Matching a target band gap within a set of crystals with the rock-salt structure

Which of 11 crystals with the rock-salt structure has a band gap of 5.57 eV (tolerance 0.20 eV)? Candidates are evaluated sequentially with r2SCAN+D4 in the unnamed code. The candidates and their known mean atomic mass:

| candidate | mean atomic mass (u) |
|---|---|
| LiI | 66.92 |
| CdS | 72.23 |
| GdN | 85.63 |
| LuN | 94.49 |
| AlN | 20.49 |
| LaN | 76.46 |
| CdTe | 120.00 |
| PbS | 119.63 |
| KF | 29.05 |
| KCl | 37.27 |
| ZrC | 51.62 |

For crystals with the rock-salt structure, a smaller band gap is mostly found together with a higher mean atomic mass, according to earlier results. Candidates are chosen accordingly. Starting with ZrC, the band gap is 0.00 eV. The value falls short of the target. AlN, whose mean atomic mass is lower at 20.49 u, is calculated next. It gives 5.61 eV. With this result, the crystal matching the target of 5.57 eV is found.